Which pressure gives Ba2NbInO6 (P4/mmm) a lattice parameter c of 8.3854 Å, to within 0.0060 Å? Calculations with r2SCAN in VASP are used to find out. Consider only 0, 1.5, 3 and 4.5 GPa, since runs at any other setting are not possible here.

We begin at 0 GPa and obtain 8.4329 Å. The value so far is too high. Since pressure usually shortens the lattice parameters, the next setting is 1.5 GPa. It gives 8.3977 Å. We proceed further, to 3 GPa, because the previous step fell short. It gives 8.3655 Å. The settings 1.5 GPa and 3 GPa are neighbours, and the target 8.3854 Å lies between their results, but neither result is within the tolerance. The closer of the two is 1.5 GPa, with 8.3977 Å. Linear interpolation between the two results reaches the target at about 2.1 GPa.